**Which share of C replaced by N gives TiC (zinc blende) the lattice parameter a we want**

Here's the question. At what share of C replaced by N does the lattice parameter a of TiC (zinc blende) reach 4.6629 Å, within 0.0020 Å? We answer it with PBEsol calculations in Quantum ESPRESSO. We can't pick any setting we like. We can run at 0, 6.25, 12.5 and 25 %, and only there.

Start with 25 %. It comes out at 4.6437 Å. Too low at the extreme setting. So we can drop that end and look only the other way. 12.5 % is next. The result is 4.6630 Å. This one is within the tolerance. So we are finished. It took two runs. For exactly 4.6629 Å, interpolation between the runs gives about 12.56 %.